Pressure needed for a given volume per atom in SnPb4S5 (I4/mmm)

Target: a volume per atom of 25.69 Å³ ± 0.20 Å³ for SnPb4S5 (I4/mmm). Setting varied: pressure. Method: PBE, run in the unnamed plane-wave code. The accessible settings are limited to 0, 2, 4 and 8 GPa.

At 0 GPa the first run gives 26.73 Å³. So far the value is too high, and pressure lowers the volume per atom. Hence the next run uses 4 GPa. Result: 24.98 Å³. A linear estimate from the last two runs gives about 2.4 GPa. The next run uses the nearest setting, 2 GPa, and gives 25.80 Å³. The target 25.69 Å³ is met within the tolerance, and the search ends.

All runs described above, in the order they were made:

\begin{tabular}{lr}
\hline
pressure (GPa) & volume per atom (Å³) \\
\hline
0 & 26.73 \\
4 & 24.98 \\
2 & 25.80 \\
\hline
\end{tabular}